Using MACE-MPA-0 in MACE, we search for the biaxial strain in the (010) plane at which the strain normal to the plane of PdPt3Si4 (Pm) equals 1.4 % within 0.3 %. You can only run the calculation at the following settings: -2, -1, +1 and +2 %.

The calculation at +2 % comes out at -2.5 %. We move to -1 %, since the value so far is too low and a crystal that is stretched in a plane usually gets thinner across it. This run gives 1.3 %. The result is within the tolerance, and the search is finished after two runs.